Aim of this series: pick out, from 10 crystals of space group R3m, a crystal with a volume per atom of 28.6 Å³ within 0.5 Å³, calculating one candidate at a time with LDA in CP2K 2026.2. Known beforehand, the mean atomic mass of each candidate is listed below.

| candidate | mean atomic mass (u) |
|---|---|
| Ge4TeSe3 | 81.88 |
| SiSn2C | 69.38 |
| ScZnInO4 | 41.31 |
| Si3GeSn | 55.12 |
| Tl3BiSe3 | 151.29 |
| SnBiSbSe4 | 109.33 |
| InS | 73.44 |
| B4AsP3 | 26.39 |
| Bi3SbS6 | 94.11 |
| Zn7Se3S4 | 58.77 |

For crystals of space group R3m, earlier results showed mean atomic mass and volume per atom rising together: where the mean atomic mass was higher, the volume per atom was mostly larger as well. The candidates were chosen accordingly. First candidate: Bi3SbS6. Its volume per atom came out as 24.0 Å³. Too low, so a crystal with a higher mean atomic mass was taken next: SnBiSbSe4 (mean atomic mass 109.33 u). It gave 25.4 Å³. A linear estimate gave a mean atomic mass of about 144.12 u for the target. Among the remaining crystals, Tl3BiSe3 (151.29 u) came nearest. It gave 28.6 Å³. Its result lay within the tolerance, so this was the crystal looked for. The search ended after three runs.